**Which biaxial strain in the (001) plane yields the wanted density for Co2NiRuSi8 (Pmmm)**

The density of Co2NiRuSi8 (Pmmm) should come to 5.099 g/cm³, within 0.006 g/cm³. The biaxial strain in the (001) plane that achieves this is sought with PET-OMat-S in UPET 0.3.1. Runs are possible only at -0.75, 0, +0.75 and +1.5 %.

At 0 %, the first result is 5.117 g/cm³.

Current value: too high. It is known that stretching a crystal usually lowers its density. Accordingly, +0.75 % comes next and gives 5.087 g/cm³.

Between 0 % and +0.75 %, two neighbouring settings, the result passes 5.099 g/cm³. Neither is close enough. +0.75 % is nearest, with 5.087 g/cm³. By a straight line, the target would be reached at about +0.45 %.